Finding the strain along [110] under uniaxial stress at which Mg2Pb (antifluorite) reaches a target transverse strain

Calculations with PET-OMat-S in UPET are used to find the strain along [110] under uniaxial stress at which the transverse strain of Mg2Pb (antifluorite) equals 0.38 % to within 0.04 %. Within this work, runs are possible at -2, -1, +1 and +2 % and at no other settings.

First, +2 % is tried, giving -0.49 %. It is known that a crystal that is stretched in one direction usually shrinks across it. With the present value too low, the next run therefore uses +1 %, which yields -0.24 %.

The last step went the right way but not far enough, so the next run is at -1 %, further on. It gives 0.20 %. A straight line through the last two runs reaches the target at about -1.8 %. The nearest available setting is -2 %, and it gives 0.38 %. Here the tolerance is met, and the search stops after four runs in total.